Out of 16 crystals that contain aluminium, which one has a volume per atom of 21.8 Å³ (within 0.6 Å³)? To find out, we calculated the volume per atom for the candidates one after the other, using PBE in Quantum ESPRESSO. For every candidate the mean atomic mass is already known, and we list it here.

```
candidate,structure,mean atomic mass (u)
Al2Cu,P-3m1,39.17
Al5As2P3,R3m,37.77
AlInB2N4,Pm,27.43
Al2O3,R-3,20.39
HfAl2PbO6,P-3m1,53.56
AlHO2,Pnma,15.00
Al2Ga3InP6,Cm,46.98
LuYAl2O6,Fm-3m,41.38
Al4RhIr3,Im-3m,98.44
GaAl3As4,P-43m,56.29
ZnAl,Cm,46.18
CdAl2O4,spinel,32.91
Al2Ga2SbAs3,R3m,67.49
GaAlN2,P3m1,31.18
LuYAl2O6,P-3m1,41.38
Al3Ga4InO12,R3,33.33
```

Our choice was guided by earlier results for crystals that contain aluminium, where those with a higher mean atomic mass mostly also have a larger volume per atom. For ZnAl, our first candidate, we get a volume per atom of 15.9 Å³. The result is too low. Al2Ga2SbAs3, with a mean atomic mass of 67.49 u, is a candidate with a higher mean atomic mass, and it gives 25.2 Å³. Following a straight line through the last two points, the target should be at a mean atomic mass of roughly 59.70 u. GaAl3As4 (56.29 u) is the closest remaining candidate, and it gives 23.6 Å³. Since this is too high, the next candidate should have a lower mean atomic mass. We chose Al2Ga3InP6 (46.98 u) and got 21.7 Å³. This matches 21.8 Å³ within the tolerance, so the search is over.